Which of the sheets that contain bismuth has the wanted ionisation energy

The task is to find, among 9 sheets that contain bismuth, a crystal whose ionisation energy is 6.3 eV to within 0.1 eV. The ionisation energy is computed with LDA in SIESTA, one crystal after another. Each crystal structure was first relaxed with PBE+D3(BJ), and the calculations started from these geometries. The band gap of every candidate is already known from previous calculations. The values are collected here:

| candidate | form | band gap (eV) |
|---|---|---|
| Bi2S2O | single layer | 0.869 |
| Bi5SbTe9 | 2 layers | 0.526 |
| MnBi2Te4 | 2 layers | 0.481 |
| Bi2Se3 | single layer | 0.891 |
| Bi3SbTe3Se3 | single layer | 0.525 |
| BiSb3Te3Se3 | 2 layers | 0.402 |
| Bi2Te3 | 2 layers | 0.559 |
| BiSbTe3 | 2 layers | 0.460 |
| BiSbSe3 | single layer | 0.686 |

In earlier work on sheets that contain bismuth, crystals with a larger band gap mostly had a higher ionisation energy. We rely on this trend, within sheets that contain bismuth, to pick the next candidate.

Our first candidate, BiSb3Te3Se3, gives 5.1 eV. With the value too low, the next choice is Bi2S2O, which has a larger band gap of 0.869 eV and gives 5.3 eV. The result is below target, so Bi2Se3, with a larger band gap of 0.891 eV, is next. It gives 6.3 eV. That makes it the crystal we set out to find.